The question addressed here is which of 16 films with (10-10) faces reaches a surface energy of 3.052 J/m², with a tolerance of 0.100 J/m². It is answered by calculating the surface energy with PBEsol in Quantum ESPRESSO, candidate by candidate. Earlier calculations provide the mean nearest-neighbour distance for every candidate, as given in the following table.

| candidate | crystal structure | film | mean nearest-neighbour distance (Å) |
|---|---|---|---|
| RhAgO2(10-10) | P6_3/mmc | 10.6 Å | 2.03 |
| Pd(10-10) | hcp | 11.8 Å | 2.69 |
| RhPb(10-10) | P6/mmm | 11.4 Å | 2.73 |
| Pb6Te5Se(10-10) | P-3m1 | 7.8 Å | 2.99 |
| CaNi2Si(10-10) | P6_3/mmc | 6.8 Å | 2.41 |
| VAlC2(10-10) | P6_3mc | 8.5 Å | 1.93 |
| Cd3TeSe2(10-10) | P6_3mc | 11.4 Å | 2.64 |
| La(10-10) | hcp | 12.7 Å | 3.59 |
| Ti2NbAl3(10-10) | P-3m1 | 7.8 Å | 2.65 |
| Zr2AlN(10-10) | P6_3/mmc | 11.2 Å | 2.37 |
| TiNbC2(10-10) | R-3m | 3.6 Å | 2.05 |
| TaN(10-10) | P-62m | 12.0 Å | 2.07 |
| TiS(10-10) | NiAs type | 8.3 Å | 2.38 |
| Al6SbAs3P2(10-10) | P31m | 18.1 Å | 2.41 |
| TiMoN2(10-10) | P-3m1 | 7.4 Å | 2.07 |
| Ta5NbN6(10-10) | P-62m | 4.5 Å | 2.00 |

Previous results for films with (10-10) faces suggest that the surface energy is mostly lower when the mean nearest-neighbour distance is larger, and the candidates are chosen accordingly. The initial calculation, for Ti2NbAl3(10-10), returns 2.055 J/m². This lies below the target. With its smaller mean nearest-neighbour distance of 2.07 Å, TiMoN2(10-10) is calculated next and gives 2.311 J/m². With the value too low, Ta5NbN6(10-10) is chosen next for its smaller mean nearest-neighbour distance of 2.00 Å. The calculation returns 3.645 J/m². Too high, so TiNbC2(10-10) is tried next, with a larger mean nearest-neighbour distance of 2.05 Å. Its result is 3.143 J/m². This lies within the tolerance around the target of 3.052 J/m², so this crystal is the one sought. The search required four runs.